The question addressed here is which of 10 crystals of space group Fddd reaches a maximum zone-centre phonon frequency without LO shift of 370.02 cm⁻¹, allowing a deviation of 9.00 cm⁻¹. Candidates were calculated singly with MACE-MPA-0 in MACE. The known mean atomic masses of the candidates are as follows.

```
candidate  mean atomic mass (u)
NbGe2                     79.39
HfSi2                     78.22
NbSi2                     49.69
LiAuO                     73.30
TiSi2                     34.68
LiAuS                     78.66
In2Ru                    110.24
ZrSi2                     49.13
RbRu2Ge2                  86.57
SrMn2O4                   37.36
```

Among crystals of space group Fddd, a higher mean atomic mass has in earlier results mostly gone together with a lower maximum zone-centre phonon frequency without LO shift, and the search makes use of this.

The search begins with NbGe2, which gives 255.14 cm⁻¹. To raise the result, a candidate with a lower mean atomic mass is needed. NbSi2, at 49.69 u, gives 357.50 cm⁻¹. Linear estimate from the last two results: a mean atomic mass of about 46.06 u. The closest remaining candidate is ZrSi2, at 49.13 u. It gives 281.73 cm⁻¹. Against the rule of thumb, ZrSi2 takes the result further from the target. This indicates that the mean atomic mass does not account for everything, and the search is continued. As the result falls short of the target, the search moves to a lower mean atomic mass. The next candidate, TiSi2 (34.68 u), yields 374.84 cm⁻¹. This is the crystal that was looked for, and the search concludes after four runs.